Finding the biaxial strain in the (0001) plane that gives K6ZnTe4 (P6_3mc) a target band gap

For K6ZnTe4 (P6_3mc), I want the biaxial strain in the (0001) plane that puts the band gap at 2.23 eV, within 0.01 eV. The runs use HSE06@PBE in GPAW. Before these calculations, the structures were relaxed with PBE. I can give results for -2, -1, 0, +1 and +2 % only, since these are the settings at which runs are possible.

I start at 0 %, which gives 2.29 eV. The result lies above the target, but the direction is not yet clear from one run, so I try −1 %. That gives 2.36 eV. A linear estimate gives about +0.9 %. The nearest setting to that is +1 %, where the result is 2.22 eV. This is within the tolerance, so I stopped after three runs.